# Finding the share of O replaced by S that gives ZnO (wurtzite) a target volume per atom

This section searches for the share of O replaced by S at which ZnO (wurtzite) has a volume per atom of 12.49 Å³, within 0.30 Å³. The runs use PBEsol in the unnamed code. At present, the runs are limited to 0, 12.5, 50, 75 and 100 %.

Starting at 0 % gives a value of 11.78 Å³. A first run at the edge of the range gave a value that was too low. Because settings remain on one side only, 50 % is tried next. It gives 15.12 Å³. Drawing a straight line through the last two results puts the target near 11 %. The closest setting on offer, 12.5 %, gives 12.55 Å³. Since this lies within the tolerance of the target, no further runs are needed.

The table below lists every run described above, in the order in which they were made.

| share replaced (%) | volume per atom (Å³) |
|---|---|
| 0 | 11.78 |
| 50 | 15.12 |
| 12.5 | 12.55 |